The maximum zone-centre phonon frequency without LO shift of FeNi3 (Cu3Au type) depends on the strain along [110] under uniaxial stress. The setting at which it reaches 295.08 cm⁻¹, within 1.00 cm⁻¹, is located here by calculations with PBEsol in the unnamed code. Only the settings -3, -2, -1 and 0 % are accessible to calculation.

At 0 %, the starting point, the result is 287.93 cm⁻¹.

The next run uses −1 % and gives 294.58 cm⁻¹. It was chosen because the first run, at a setting at one end of the range, had given a value that was too low, which left only settings on one side. It agrees with the target of 295.08 cm⁻¹ within the tolerance, which concludes the search.